Among 10 crystals that contain magnesium, a crystal with a width of the top valence band of 1.75 eV within 0.08 eV is sought. The width of the top valence band is obtained for one candidate after another from PBEsol calculations in the unnamed plane-wave code.

The candidates and their shortest interatomic distance, as obtained in earlier calculations, are listed in the table below.

| candidate | structure | shortest distance (Å) |
|---|---|---|
| MgO | rock salt | 2.11 |
| MgO | Pm-3n | 1.98 |
| MgH2 | Pbcn | 1.90 |
| Mg2Ge | antifluorite | 2.76 |
| MgAl2O4 | spinel | 1.92 |
| MgF2 | Pa-3 | 2.02 |
| MgSe | rock salt | 2.73 |
| MgO | P6_3/mmc | 2.02 |
| MgS | rock salt | 2.59 |
| KMgF3 | cubic perovskite | 2.00 |

For crystals that contain magnesium, earlier results indicate that the width of the top valence band is mostly larger where the shortest interatomic distance is larger. This trend is used to select the next candidate.

1. For MgF2, the first candidate, the calculated width of the top valence band is 0.50 eV.
2. The result lies below the target, so MgS is taken next because of its larger shortest interatomic distance of 2.59 Å. It gives 2.43 eV.
3. Since the result exceeds the target, the next candidate should have a smaller shortest interatomic distance. This is MgO (rock salt) (2.11 Å), which gives 1.79 eV.

This is the crystal in question, and no further candidates are examined.